The question was at which strain along [100] under uniaxial stress the uniaxial stress of Y2Sc3N5 (C2/m) reaches 5.7 GPa, within 1.0 GPa. I answered it with PBEsol calculations in VASP. For the setting itself, the options are limited to -3, -1.5, +1.5 and +3 %.

First I tried +3 % and got 10.1 GPa. With the current value too high, and given that more stretching needs more tensile stress, the sensible next step was +1.5 %. It produced 5.1 GPa. Since that falls inside the tolerance, no further runs were needed. In total it took two runs.